**On the biaxial strain in the (100) plane required for a prescribed mean nearest-neighbour distance of AlGa7As8 (Cm)**

We determine the biaxial strain in the (100) plane at which the mean nearest-neighbour distance of AlGa7As8 (Cm) reaches 2.478 Å to within 0.002 Å, using PBE calculations performed with GPAW. Runs could be performed exclusively at -2, -1, 0, +1 and +2 %, and no intermediate settings were considered.

The search starts at 0 % and returns 2.493 Å. The current value is too high. As stretching a crystal usually moves its atoms apart, the appropriate next setting is −1 %, for which the calculation returned 2.477 Å. This value lies within the tolerance, and the search therefore ends after two runs. From the interpolated results, exactly 2.478 Å corresponds to a setting of about −0.94 %.